**Finding the pressure that gives Pt7Si4 (Imm2) the wanted lattice parameter a**

What we want is the pressure at which Pt7Si4 (Imm2) has a lattice parameter a of 3.7215 Å, give or take 0.0008 Å. To find it, we run PBEsol calculations in VASP 6.6.1. Our options for the calculation are 0, 2, 4 and 8 GPa. Any answer has to be one of these.

First we try 8 GPa, which gives 3.7146 Å. With the value too low, and given that pressure usually shortens the lattice parameters, the next setting to try is 2 GPa. It gives 3.7254 Å.

From a linear estimate based on the last two runs, the target should be near 4.2 GPa, so the next run is at 4 GPa, the nearest available, giving 3.7211 Å. Close enough to 3.7215 Å, and the search ends after three runs.